Search over pressure for a specified mean nearest-neighbour distance of Ti2GeSnO8 (P3)

Target for this series: a mean nearest-neighbour distance of 1.768 Å for Ti2GeSnO8 (P3), within 0.001 Å, by adjusting the pressure. Calculations are done with PBEsol in Quantum ESPRESSO. No settings other than 0, 1.5, 3 and 6 GPa could be computed in this series.

The first run, at 0 GPa, gave 1.784 Å. The present result is too high, and because pressure usually brings the atoms closer together, the appropriate side of the range is clear. The next run, at 1.5 GPa, returned 1.781 Å. The direction was correct but the step too small. Continuing to 3 GPa gave 1.777 Å. The last two results, joined by a straight line, indicate roughly 6.4 GPa. At 6 GPa, the closest setting, the result was 1.769 Å. The result agrees with the target of 1.768 Å within the tolerance, so no further runs are needed. The search took four runs.